My goal was a band gap of 1.388 eV for K2NaGaP2 (Ibam), within 0.007 eV, by adjusting the strain along [010] under uniaxial stress. I did the calculations in GPAW at the revPBE level. All structures had been relaxed with PBE first, and I used them as they were. Of all the settings, only -3, -1.5, 0, +1.5 and +3 % are open to me for runs.

I started at −3 % and got 1.535 eV.
The value from my first run was too high, and that run had used the last setting available in that direction. That left one side only, so I tried 0 % and got 1.490 eV.
The direction was right but the step too small, so the next run was at +3 %, which gave 1.392 eV.
That falls within the tolerance, so I did not need further runs. It took three runs in all.